To find which of 12 crystals that contain calcium reaches a formation energy of −1.536 eV/atom to within 0.100 eV/atom, candidates were calculated in turn using SevenNet-l3i5 as implemented in SevenNet.

Values of the mean nearest-neighbour distance from earlier calculations are available for all candidates and are given in the table.

| candidate | structure | mean nearest-neighbour distance (Å) |
|---|---|---|
| CaZrTi2O6 | Fm-3m | 2.101 |
| CaMg4Sc | F-43m | 3.177 |
| Ca2ZnN2 | I4/mmm | 2.071 |
| CaMg2HgTe4 | R3m | 3.039 |
| BaCa2As2 | Cmc2_1 | 3.024 |
| KCaCl3 | cubic perovskite | 2.927 |
| Ca3Al2GaSb | Imm2 | 2.873 |
| Ca2Hf4ZnSnO12 | Immm | 2.134 |
| CaScAl4 | Pmma | 2.880 |
| CaOsO3 | I4/mcm | 2.070 |
| Ca2NbAlO6 | Fm-3m | 2.070 |
| Ca6SiGeO2 | Imm2 | 2.519 |

The choice was guided by earlier results for crystals that contain calcium, in which a larger mean nearest-neighbour distance usually accompanied a higher formation energy.

1. The initial candidate, CaMg2HgTe4, has a calculated formation energy of −0.772 eV/atom.
2. Too high a value calls for a smaller mean nearest-neighbour distance, so Ca3Al2GaSb, with 2.873 Å, follows and gives −0.494 eV/atom.
3. The outcome for Ca3Al2GaSb runs counter to the expected trend, so the mean nearest-neighbour distance cannot be the sole guide. As the value is above the target, Ca6SiGeO2 is chosen next for its smaller mean nearest-neighbour distance of 2.519 Å, and it gives −1.523 eV/atom.

This crystal is therefore the one that was sought, and the search ended there.